Tuning the transverse strain of Y3Sc4GaN8 (Pmmm) through the strain along [100] under uniaxial stress

Which strain along [100] under uniaxial stress brings the transverse strain of Y3Sc4GaN8 (Pmmm) to 0.173 %, within 0.040 %? PET-MAD-S 1.6 calculations in UPET give the answer. Settings are limited to -2, -1, +1 and +2 %.

A first run at +1 % yields -0.189 %. A crystal that is stretched in one direction usually shrinks across it. With the current value too low, the next setting is -1 %, which yields 0.197 %. The result is within tolerance, which ends the search after two runs. Exactly 0.173 % would lie at about -0.88 %, interpolated between runs.